Searching crystals of space group P3m1 for a target minimum direct gap

This exercise looks for a minimum direct gap of 1.164 eV, within 0.080 eV, among 14 crystals of space group P3m1. Candidates are run one after the other with PBEsol+D3(BJ) in GPAW. Known values of the volume per atom from earlier calculations are given for all candidates in the table below.

| candidate | volume per atom (Å³) |
|---|---|
| Al3AsP2 | 20.8 |
| Ga3AsP2 | 20.9 |
| B3AsP2 | 12.0 |
| Ga2SeS | 21.8 |
| In3AsP2 | 25.4 |
| Al3SbAsP | 23.4 |
| SnC | 15.6 |
| Al2GaAsP2 | 20.8 |
| B3SbAsP | 13.9 |
| AlGaSbAs | 25.0 |
| Cd3SnTeSe3 | 30.3 |
| Al2InP3 | 21.5 |
| Zn4TeSe2S | 22.1 |
| Al2GaSb3 | 28.1 |

Earlier results for crystals of space group P3m1 show that those with a larger volume per atom mostly have a smaller minimum direct gap. This guides the choice of the next candidate.

Starting with Ga3AsP2, we get 1.287 eV. The result exceeds the target. We pick a crystal with a larger volume per atom, Ga2SeS at 21.8 Å³, and obtain 1.122 eV. With this result the target of 1.164 eV is met, and the search among the crystals is complete.